Adjustment of strain along [001] under uniaxial stress for a prescribed volume per atom of VAlFe2 (Heusler)

Sought: the strain along [001] under uniaxial stress that gives VAlFe2 (Heusler) a volume per atom of 11.462 Å³, within 0.020 Å³. All runs were made with PET-OMat-S in UPET 0.3.1. No settings other than -4.5, -3, -1.5 and 0 % were considered in the calculations.

The search is started at 0 %, where 11.586 Å³ is obtained. The next run used -3 %, which gave 11.405 Å³. This setting was chosen on the side indicated by physics, since stretching a crystal usually gives it more volume and the preceding value was too high.

The target is estimated at about -2.1 % by a straight line through the two latest runs. The nearest setting that can be used is -1.5 %, and it gives 11.495 Å³. The closest result, 11.495 Å³, was obtained with -1.5 %, but it lies outside the tolerance, as does the result for the other neighbouring setting. Of the two settings, -3 % and -1.5 %, neither reaches 11.462 Å³, which lies between their results. Linear interpolation gives about -2.0 %.